**Search for a target band gap among crystals that contain gallium**

This section looks for a band gap of 3.2 eV, to within 0.1 eV, among 14 crystals that contain gallium. The band gap of each candidate is computed separately with PBEsol in SIESTA. All calculations start from structures relaxed with r2SCAN.

The mean atomic mass of each candidate is already known and is listed below.

| candidate | structure | mean atomic mass (u) |
|---|---|---|
| ScGaN2 | P3m1 | 35.7 |
| AlGaIn2AsN3 | P3m1 | 55.4 |
| Ga2InAsN2 | P3m1 | 59.5 |
| YGaO3 | Pnma | 41.3 |
| GaIn5As6 | P3m1 | 91.1 |
| Ga3BP2N2 | P3m1 | 38.7 |
| GaW3 | Pm-3n | 155.3 |
| Y2ScGaN4 | Cm | 43.6 |
| Cs2GaAuI6 | P4/mmm | 129.4 |
| AlGa3TlP5 | R3m | 59.5 |
| AlGa2As3 | Imm2 | 65.2 |
| MgScGaO4 | R3m | 29.0 |
| Ga3B2As5 | R3m | 60.5 |
| Al2Ga3Sb5 | Imm2 | 87.2 |

Earlier results for crystals that contain gallium show that those with a higher mean atomic mass mostly have a smaller band gap. This trend guides the choice of candidates.

1. Starting with Cs2GaAuI6, the result is 0.0 eV.
2. This is too low, so a crystal with a lower mean atomic mass is next: ScGaN2, with a mean atomic mass of 35.7 u. It gives 2.1 eV.
3. Being below the target, this calls for a lower mean atomic mass. MgScGaO4, at 29.0 u, gives 3.2 eV.

MgScGaO4 meets the target with 3.2 eV, after three runs.